For InHg (R-3m), the biaxial strain in the (0001) plane that brings the Fermi velocity to 12.08 ×10⁵ m/s within 0.01 ×10⁵ m/s was sought through calculations with PBE+D4 in CP2K. Prior to these calculations, the structures were relaxed with PBE. Calculations can be performed only at the following settings: -2.25, -1.5, -0.75 and 0 %.

A first run was made at 0 % and gave 11.95 ×10⁵ m/s.

With the first run placed at the end of the range and its value found to be too low, the settings on one side were excluded. The calculation at −1.5 % followed and gave 12.15 ×10⁵ m/s.

A straight line through the last two runs reaches the target at about −0.98 %. The nearest available setting, −0.75 %, gave 12.08 ×10⁵ m/s.

The target of 12.08 ×10⁵ m/s was thus met within the tolerance, and no further runs were made.

In the following table, each run is listed in the order of its execution.

| strain (%) | mean Fermi velocity (×10⁵ m/s) |
|---|---|
| 0 | 11.95 |
| −1.5 | 12.15 |
| −0.75 | 12.08 |